Among 16 crystals of two elements, I searched for one whose elastic constant C11 equals 62 GPa to within 10 GPa, using MACE-MPA-0 calculations in MACE, one candidate at a time.

For reference, the candidates and their volume per atom, known from earlier calculations, are:

| candidate | volume per atom (Å³) |
|---|---|
| MnRh (CsCl type) | 14.15 |
| Al4Ge (R-3m) | 25.20 |
| Ge3Sn (P-6m2) | 26.17 |
| Sc3S2 (R-3m) | 19.50 |
| LaSi6 (P4/nbm) | 18.21 |
| NiW3 (Fm-3m) | 14.85 |
| Au3Pd (Cu3Au type) | 17.34 |
| RhRu3 (P-6m2) | 13.91 |
| ScP (rock salt) | 18.74 |
| Ti2In (P6_3/mmc) | 18.52 |
| Nb15Ga (Pm-3m) | 17.98 |
| VPd3 (Cu3Au type) | 14.96 |
| RuO2 (Pa-3) | 10.03 |
| SiGe (P-3m1) | 21.77 |
| Ag2Hg (P6/mmm) | 19.57 |
| In4Au (I4_1/a) | 25.58 |

For crystals of two elements, earlier calculations show that the elastic constant C11 mostly falls as the volume per atom rises: a larger volume per atom usually comes with a lower elastic constant C11. This guided my choice.

The elastic constant C11 of Ag2Hg, the first candidate, is 91 GPa. Because this is too high, I picked SiGe next, with a larger volume per atom (21.77 Å³). The calculation yields 142 GPa. The result for SiGe moved away from the target, contrary to the rule of thumb, so the volume per atom is clearly not the only factor. I continued the search from here. Since the result exceeds the target, the next candidate has a larger volume per atom. I took In4Au (25.58 Å³) and obtained 56 GPa. That is within the tolerance of the target, and I stopped the search at this crystal.